We want to find the strain along [010] under uniaxial stress at which the volume per atom of BaSrTi2O6 (Pm) comes to 12.305 Å³, to within 0.005 Å³, and use PBEsol calculations in GPAW for this purpose. It is worth keeping in mind that the runs are limited to a fixed set of settings, namely 0, +0.75, +1.5 and +2.25 %.

We start at +2.25 % and obtain 12.407 Å³. Our current result is too high. We know from physics that stretching a crystal usually gives it more volume. This points to +1.5 % as the next setting, and the calculation gives 12.363 Å³. Drawing a straight line through the last two results, we expect the target near +0.51 %. We run the closest available setting, +0.75 %, and obtain 12.323 Å³.

The direction is right, but the target has not been reached. The next run, at 0 %, yields 12.303 Å³. With this value inside the tolerance, the search is complete after four runs. An interpolation between the runs suggests that the value would be exactly 12.305 Å³ at about +0.075 %.